Here we search for the biaxial strain in the (0001) plane that brings the mean nearest-neighbour distance of Cd2SeS (R3m) to 2.591 Å within 0.001 Å, using PBE+D3 in CP2K. The available settings are 0, +0.5, +1 and +1.5 %, and no others can be used for a run.

We start at 0 % and obtain 2.579 Å. At this point the value is too low. Recall that stretching a crystal usually moves its atoms apart. Following this, we move to +1 %, which gives 2.587 Å. The linear estimate from the two latest results is about +1.50 %. The closest setting to that is +1.5 %, which gives 2.591 Å. With 2.591 Å at +1.5 %, we are within range of 2.591 Å, and the search ends after three runs.